A search among single layers that contain bromine for a given ionisation energy

This page tracks a search through 11 single layers that contain bromine for an ionisation energy of 6.95 eV within 0.03 eV, with each candidate calculated separately in GPAW at the HSE06@PBE level. The geometries were taken from an earlier relaxation with PBEsol. We start from the band gap of each candidate, which earlier calculations provide, as shown in the following table.

<table>
<tr><th>candidate</th><th>band gap (eV)</th></tr>
<tr><td>GeBr2</td><td>3.1</td></tr>
<tr><td>ZnSiBr6</td><td>3.6</td></tr>
<tr><td>CdHgBr4</td><td>3.4</td></tr>
<tr><td>BiBr3</td><td>3.8</td></tr>
<tr><td>MgBr2</td><td>6.1</td></tr>
<tr><td>BiSbBr6</td><td>3.3</td></tr>
<tr><td>In4BrCl3</td><td>3.1</td></tr>
<tr><td>ZnSnI4Br2</td><td>2.0</td></tr>
<tr><td>HgPbBr4</td><td>2.9</td></tr>
<tr><td>Mg2PbBr6</td><td>4.2</td></tr>
<tr><td>Sb2BrClO2</td><td>2.8</td></tr>
</table>

Since earlier results for single layers that contain bromine show that those with a larger band gap mostly have a higher ionisation energy, we let the band gap guide which candidate comes next.

1. For CdHgBr4, the first candidate, the calculation yields 7.71 eV.
2. The target lies below this value. The next crystal should have a smaller band gap, and Sb2BrClO2, at 2.8 eV, is chosen. Its result is 7.23 eV.
3. A linear estimate based on the last two results points to a band gap of about 2.4 eV. Among the candidates still open, ZnSnI4Br2 (2.0 eV) is nearest, giving 6.94 eV.

This crystal meets the tolerance, and the search closes after three runs.